## Finding a crystal with a chosen minimum direct gap among crystals that contain silicon

The goal is to find which of 8 crystals that contain silicon has a minimum direct gap of 1.353 eV, within 0.090 eV. The minimum direct gap is calculated with optB86b-vdW in VASP, one candidate at a time. Before these calculations, all structures were relaxed with r2SCAN. The table below shows the known mean atomic mass of each candidate.

```
candidate  structure  mean atomic mass (u)
Si5SnC6           Cm                 27.60
Si7Ge            R3m                 33.65
Si3Ge         Pmn2_1                 39.22
HfSi7C8           Pm                 29.45
SiGe5           P3m1                 65.21
Si5GeC6         P3m1                 23.76
TiSi3O8         P2/m                 21.68
Si3Sn9O16       C222                 50.31
```

The choice of candidate follows earlier results. For crystals that contain silicon, the minimum direct gap mostly falls as the mean atomic mass rises.

The first candidate is SiGe5. Its minimum direct gap comes out as 0.279 eV. This result is too low. So the next candidate should have a lower mean atomic mass. I chose Si3Sn9O16, with a mean atomic mass of 50.31 u. It gives 1.342 eV. This crystal meets the target. No further candidates need to be checked.